We sought the share of Mg replaced by Be at which the extinction coefficient at 193 nm of MgGeP2 (I-42d) reaches 2.96, within 0.03. The extinction coefficient at 193 nm was calculated with r2SCAN (shifted to the evGW@r2SCAN gap) in VASP. Only 0, 25, 50, 75 and 100 % are available as settings for the runs.

Starting at 0 %, we obtain 2.58. An extreme setting was tried first. It gave a value that was too low, which left settings on one side only. The second run, with 50 %, gave 2.77. The linear estimate is 100 %. The nearest setting we can use is 100 %. It gives 3.12. From a straight line through the last two results, the target lies at about 77 %. At 75 %, the closest setting, the value is 2.94. This is within the tolerance, and the search ends.